Matching a required effective hole mass within a set of crystals that contain nitrogen

Our goal is a crystal with an effective hole mass of 0.61 mₑ, allowing 0.05 mₑ either way. There are 12 crystals that contain nitrogen to choose from, and each calculation, done with LDA in CP2K 2026.2, covers one of them. The atomic positions and cell shapes were taken from a relaxation with r2SCAN. Here is the minimum direct gap of each candidate, taken from earlier calculations.

| candidate | minimum direct gap (eV) |
|---|---|
| ScIn3N4 (Pm) | 0.7 |
| YSc2InN4 (Cmmm) | 0.7 |
| Y7AlN8 (Cm) | 1.5 |
| Ga3B2N5 (I-4m2) | 3.0 |
| Al2GaInN4 (P-6m2) | 1.7 |
| Sc2BN3 (P6_3mc) | 2.6 |
| Al5B2N7 (R3m) | 3.8 |
| ScIn5N6 (P3m1) | 0.3 |
| Al2GaN3 (C222) | 3.3 |
| ScIn2N3 (P3m1) | 0.7 |
| AlIn3N4 (Pm) | 0.4 |
| Y3Al3Ga2N8 (Pm) | 1.9 |

Earlier results for crystals that contain nitrogen show that those with a larger minimum direct gap mostly have a larger effective hole mass. We use this to guide the choice.

We start with ScIn3N4, which gives 0.31 mₑ.

Since the result is too low, Al2GaInN4 comes next. Its minimum direct gap of 1.7 eV is larger. The calculation gives 0.58 mₑ.

So this crystal is the one we were looking for.